This memo describes a search among 10 crystals of space group R3 for one with a band gap of 0.447 eV, within 0.100 eV. Candidates are calculated one by one with PBEsol in VASP.

Values of the formation energy from earlier calculations are available for all candidates and are tabulated below.

| candidate | formation energy (eV/atom) |
|---|---|
| Pd4TeSe7 | −0.30 |
| Fe3RuSn4 | 0.08 |
| Au6AsPS6 | −0.05 |
| NbMn2FeO6 | −1.83 |
| NaNb2HO6 | −2.25 |
| Ga3AsN2 | −0.22 |
| Ta3V3GaGe | −0.19 |
| YSc3O6 | −3.58 |
| Zn5CdO6 | −1.40 |
| AlIn5N6 | −0.25 |

Among crystals of space group R3, a higher formation energy has in earlier results mostly gone with a smaller band gap. The choice of candidates is guided accordingly. A first calculation, for YSc3O6, gives 4.247 eV. Since the result exceeds the target, the next candidate should have a higher formation energy. This is Pd4TeSe7 (−0.30 eV/atom), which gives 0.000 eV. To raise the result, the next crystal has a lower formation energy: Zn5CdO6, at −1.40 eV/atom. Its calculation gives 0.395 eV. This crystal meets the target of 0.447 eV within the tolerance and is the one sought.